Calculations with r2SCAN in VASP were used to establish at which biaxial strain in the (0001) plane the mean nearest-neighbour distance of GaInAsP (P3m1) comes to 2.488 Å, with a tolerance of 0.002 Å. Only the settings -2.4, -1.2, 0, +1.2 and +2.4 % can be used for the runs.

Starting at 0 % gave 2.478 Å. Because stretching a crystal usually moves its atoms apart, a result that is too low indicates on which side the next setting lies. +2.4 % was therefore run, giving 2.496 Å. From a straight line through the last two points, the target is expected at approximately +1.3 %, so the nearest available setting, +1.2 %, was used next, giving 2.487 Å. This is within the tolerance of the target, and the search was ended after three runs.